At which biaxial strain in the (001) plane does the density of SrEuTi2O6 (I-42m) come to 6.12 g/cm³, within 0.01 g/cm³? This was determined from PBEsol calculations in VASP. Within this study, runs can be made at -1.5, -0.75, 0, +0.75 and +1.5 % and at no other setting.

We started at +1.5 %, which gives 6.02 g/cm³.

At this stage the result was too low. It is known that stretching a crystal usually lowers its density, so 0 % was chosen next, giving 6.14 g/cm³.

With the target bracketed by 0 % and +1.5 %, a run at the intermediate setting +0.75 % yields 6.08 g/cm³.

Between the adjacent settings 0 % and +0.75 % the result passes through the target of 6.12 g/cm³, yet neither falls within the tolerance. 0 % gives the nearest value, 6.14 g/cm³. Interpolating linearly, the target would be met at about +0.25 %.